Goal: find a crystal among 9 crystals of space group P6_3/mmc that contain sulfur with an effective hole mass of 0.97 mₑ ± 0.10 mₑ. Each candidate gets its own r2SCAN run in VASP 6.6.1.

For each candidate, the band gap from earlier calculations is as follows.

```
candidate  band gap (eV)
GaCuS2              0.78
PbS                 1.73
ScTlS2              1.21
Cs3AuS              2.03
BaPdS3              0.33
NaS                 1.65
Cs3CuS              1.95
GaInS3              0.34
BaPtS3              0.92
```

Past results on crystals of space group P6_3/mmc that contain sulfur point one way. A larger band gap usually comes with a larger effective hole mass, and that helps decide what to try. Candidate 1 is GaInS3, with an effective hole mass of 0.12 mₑ. Too low. Going to a larger band gap, I picked BaPtS3 (0.92 eV), which gives 0.79 mₑ. A straight line through the last two results puts the target at a band gap of about 1.08 eV. Among the remaining candidates, ScTlS2 comes nearest, at 1.21 eV. It gives 0.35 mₑ. With ScTlS2, the result moved off target despite its band gap. The search goes on. We need to bring the value up, so the next crystal should have a larger band gap. We pick NaS (1.65 eV) and get 1.02 mₑ. This crystal fits the target of 0.97 mₑ. The search ends here.